# Which strain along [0001] under uniaxial stress puts the uniaxial stress of MgCd3O4 (P3m1) where I want it

I want to find the strain along [0001] under uniaxial stress at which the uniaxial stress of MgCd3O4 (P3m1) reaches −0.7 GPa, within 0.1 GPa, using LDA calculations in Quantum ESPRESSO 7.5. The settings open to me are -1, -0.5, +0.5 and +1 %, and nothing else.

Run 1 at +0.5 %: 0.4 GPa. The current value is too high, and more stretching needs more tensile stress. That points me to −0.5 %, which came out at −0.3 GPa. The linear estimate from the last two runs is about −1.07 %. I used −1 %, the closest setting, and got −0.7 GPa. Close enough to −0.7 GPa. Search done.